For Ti2TaPd3Ge3 (Amm2), we search for the share of Pd replaced by Ni at which the density equals 8.69 g/cm³ within 0.03 g/cm³. All runs use PBE in CP2K. The set of possible settings consists of 0, 33.3, 66.7 and 100 % and nothing in between.

A first run at 66.7 % returns 8.93 g/cm³. Since the value is too high and the direction unknown, we add a run at 100 %. It returns 8.69 g/cm³. We accept this result, since it falls within the tolerance around the target 8.69 g/cm³. The search ends after two runs.